This memo describes a search among 13 crystals that contain aluminium for one with an effective hole mass of 0.95 mₑ, within 0.04 mₑ. Candidates are calculated one by one with PBEsol in VASP 6.6.1.

Values of the band gap from earlier calculations are available for all candidates and are tabulated below.

```
candidate,structure,band gap (eV)
Sc6AlInN8,Cm,0.44
Mg5ZnAl4N8,P1,2.39
AlGa3InBP6,P1,1.08
Al3Ga4Sb7,R3m,0.33
AlAgS2,I-42d,1.83
AlIn4As2P3,R3m,0.35
Al2Ga3N5,R3m,2.30
ScAl4Ga2InP8,Pm,1.02
Al3GaAg4Te4Se4,C2,0.73
AlGa3In2As3P3,Cm,0.69
Ga3AlN4,P-43m,2.32
Al2GaAs2P,I-4m2,1.29
Y2ScAlO6,R-3,4.37
```

Previous results for crystals that contain aluminium suggest that a larger band gap is mostly accompanied by a larger effective hole mass. The next candidate is chosen on this basis.

The initial candidate is Sc6AlInN8, which gives 0.42 mₑ. The result lies below the target, so AlAgS2 is taken next because of its larger band gap of 1.83 eV. It gives 0.69 mₑ. With the result too low, a candidate with a larger band gap is selected, namely Ga3AlN4 at 2.32 eV. It yields 0.47 mₑ. Contrary to the rule of thumb, the result for Ga3AlN4 is further from the target than before. This shows that the band gap is not all that matters, and the search goes on. To raise the result, the next crystal has a larger band gap: Y2ScAlO6, at 4.37 eV. Its calculation gives 0.97 mₑ. The search is therefore complete, with this crystal as the result after four runs.